The task is to determine the share of V replaced by Ti that brings the density of VCo2Sn (Heusler) to 8.673 g/cm³, allowing a deviation of 0.020 g/cm³. Each run is a MACE-MPA-0 calculation in MACE. Consider only 0, 25, 50, 75 and 100 %, since runs at any other setting are not possible here.

A first calculation at 75 % gives 8.589 g/cm³. The first value lies below the target. A second run at 50 % is needed to find the direction, and it yields 8.676 g/cm³.

The result is within the tolerance of the target value, so no further run is needed. The search took two runs. The exact value 8.673 g/cm³ corresponds, by interpolation between runs, to about 50.9 %.